The aim was to find the biaxial strain in the (001) plane that brings the volume per atom of SiGeO4 (I-4) to 15.46 Å³, within 0.02 Å³. I calculated it with r2SCAN in VASP. Only the settings 0, +0.75, +1.5 and +2.25 % are open to calculation here.

A first calculation at 0 % gives 15.31 Å³. So far the value is too low. Since stretching a crystal usually gives it more volume, I moved to +1.5 %, which gives 15.62 Å³.

Taking the last two runs and joining them by a straight line gives about +0.73 % for the target. Running +0.75 %, the closest available, gives 15.47 Å³. This is within the tolerance, so I ended the search here.